# On the biaxial strain in the (0001) plane required for a target mean nearest-neighbour distance in Nb2SeS3 (P3m1)

The aim is to find the biaxial strain in the (0001) plane that brings the mean nearest-neighbour distance of Nb2SeS3 (P3m1) to 2.4786 Å within 0.0010 Å, using PBE+D3(BJ) calculations performed in VASP 6.6.1. The available runs are restricted to the settings -2, -1, 0, +1 and +2 %.

At 0 %, the first run yields 2.4856 Å.
It is known that stretching a crystal usually moves its atoms apart. With the present value too high, the appropriate next setting is -2 %, and it gives 2.4716 Å.
A straight line through the last two runs reaches the target at about -1.0 %. The nearest available setting is -1 %, which gives 2.4786 Å.
This lies within the tolerance, and the search is complete after three runs.